The aim is a volume per atom of 33.151 Å³ for CdHg2Te3 (C2), within 0.090 Å³, and the setting to vary is the biaxial strain in the (001) plane. Each run is a PBE calculation in VASP 6.6.1. For this question I work with the settings -1.2, 0, +1.2 and +2.4 % only, because those are the ones at which a run can be done.

My first calculation is at +2.4 %. It gives 34.922 Å³. The current result is too high. I use the fact that stretching a crystal usually gives it more volume, so 0 % is the natural next step. It gives 33.766 Å³. If the value changed linearly, the target would be reached at about -1.3 %. The closest available setting is -1.2 %. It gives 33.196 Å³. This is near enough to 33.151 Å³, and the search is finished.